Adjusting the strain along [001] under uniaxial stress to reach a wanted minimum direct gap in GaIn3TeSe3 (Cm)

The task is to find the strain along [001] under uniaxial stress that brings the minimum direct gap of GaIn3TeSe3 (Cm) to 0.225 eV, within 0.010 eV. Each run is a calculation with PBE+D3(BJ) in VASP. The allowed settings are -1, 0, +1 and +2 %, and no others.

At 0 %, the calculation gives 0.297 eV.

The value exceeds the target. We do not yet know the direction of change, so a second run is made at -1 %. The result is 0.359 eV.

The linear estimate is +1.2 %. Of the available settings, +1 % is nearest. It yields 0.231 eV.

This is within the tolerance. The search ends here.

The table that follows repeats each run described above. The runs are given in the order in which they were made.

```json
[
  {"strain (%)": 0, "minimum direct gap (eV)": 0.297},
  {"strain (%)": -1, "minimum direct gap (eV)": 0.359},
  {"strain (%)": 1, "minimum direct gap (eV)": 0.231}
]
```